We look for the pressure at which Ti2MoN3 (P-3m1) has a lattice parameter c of 7.483 Å, within 0.002 Å. The runs use PBEsol in Quantum ESPRESSO. The search is limited to 0, 1.5, 3 and 4.5 GPa. Runs at other settings are not possible.

First run: 3 GPa, giving 7.473 Å. The value so far is too low. Since pressure usually shortens the lattice parameters, the next setting is 0 GPa. It gives 7.493 Å.

A straight line through the last two points gives about 1.5 GPa. The nearest available setting is 1.5 GPa. It yields 7.483 Å. This is within the tolerance, so the search ends.